Among 10 point defects in crystals that contain aluminium, the one with a maximum gap near the Fermi level of 1.377 eV, within 0.080 eV, was sought. The maximum gap near the Fermi level was calculated for one candidate at a time with PBE in VASP.

Values of the distance to the site's neighbours, obtained in earlier calculations, are available for all candidates and are listed below.

| candidate | crystal structure | defect | mean distance to neighbours (Å) |
|---|---|---|---|
| Al2GaInP4 | Cm | 12.5% Si | 2.32 |
| Na2AlInSi4O12 | C2 | Li-doped, cell of 40 atoms | 2.35 |
| AlCuO2 | R-3m | Cd-doped, cell of 28 atoms | 2.24 |
| AlP | zinc blende | Ge-doped, cell of 32 atoms | 2.46 |
| Al2SbP | P-4m2 | Sn-doped, cell of 32 atoms | 2.64 |
| Al3Ga2InN6 | Cm | Si-doped, cell of 24 atoms | 1.79 |
| Al2AsP | R3m | Sn-doped, +1.2% biaxial strain in the (0001) plane, cell of 28 atoms | 2.62 |
| Al3AsP2 | Cm | 25% S | 2.44 |
| GaAlN2 | P-4m2 | S-doped, cell of 32 atoms | 2.30 |
| Al5GaN6 | P31m | 16.7% C | 1.98 |

The selection was guided by earlier results for point defects in crystals that contain aluminium, in which a larger distance to the site's neighbours is mostly accompanied by a smaller maximum gap near the Fermi level. For Sn-doped Al2AsP, the first candidate, the calculation gave 0.926 eV. As the value fell short of the target, Ge-doped AlP, whose distance to the site's neighbours is smaller at 2.46 Å, was calculated next and gave 1.250 eV. A straight line through the last two results indicates a distance to the site's neighbours near 2.40 Å. Among those left, Al3AsP2 with 25% S (2.44 Å) is nearest and gave 1.353 eV. The result matches the target of 1.377 eV, and the search among the crystals was ended.